At which biaxial strain in the (001) plane does the density of LaAlO3 (cubic perovskite) come to 6.474 g/cm³, within 0.020 g/cm³? We answer this with r2SCAN calculations in VASP. The available settings are -2, -1, 0, +1 and +2 %. No others can be used.

The search begins at 0 %. This gives 6.556 g/cm³. The value so far is too high. We know that stretching a crystal usually lowers its density. The next setting is therefore +2 %. It gives 6.393 g/cm³. Draw a straight line through the last two points. It meets the target near +1.0 %. At +1 %, the closest setting, we get 6.474 g/cm³. The target of 6.474 g/cm³ is met within the tolerance. The search stops here.